The question considered here is which of 16 crystals of space group P4/mmm has a maximum zone-centre phonon frequency without LO shift of 383 cm⁻¹, within 20 cm⁻¹. The maximum zone-centre phonon frequency without LO shift is calculated for one candidate at a time with PBE in Quantum ESPRESSO. The table below gives, for each candidate, the mean nearest-neighbour distance obtained in earlier calculations.

| candidate | mean nearest-neighbour distance (Å) |
|---|---|
| K2CaIN | 2.8346 |
| SrHf2PbO6 | 2.2458 |
| Cs2BrF | 3.4546 |
| ScV4N5 | 1.8514 |
| NbAlCo2 | 2.5227 |
| Rb5ICl4 | 3.3977 |
| Cs5ICl4 | 3.5661 |
| Na5ICl4 | 2.9551 |
| NbAlRu2 | 2.6688 |
| Al2CoCu | 2.5027 |
| CdPbCl4 | 2.9193 |
| BaSrH4 | 2.6121 |
| Co2IrMo | 2.6097 |
| HfTiC2 | 2.2511 |
| K5ICl4 | 3.2443 |
| Al2NiRh | 2.5403 |

The choice follows a trend seen in earlier results for crystals of space group P4/mmm, in which a larger mean nearest-neighbour distance mostly goes with a lower maximum zone-centre phonon frequency without LO shift. The first calculation concerns Rb5ICl4, and the result is 153 cm⁻¹. This is too low, so a crystal with a smaller mean nearest-neighbour distance is taken next: Na5ICl4, whose mean nearest-neighbour distance is 2.9551 Å. It gives 237 cm⁻¹. A straight line through the preceding two results points to a mean nearest-neighbour distance of about 2.1858 Å. The candidate nearest this value is SrHf2PbO6 (2.2458 Å), for which 754 cm⁻¹ is obtained. The last two results, joined by a straight line, suggest a mean nearest-neighbour distance of about 2.7548 Å. Among the candidates not yet calculated, K2CaIN (2.8346 Å) is closest. It gives 367 cm⁻¹. Since this result is within the tolerance, the crystal in question is the one looked for.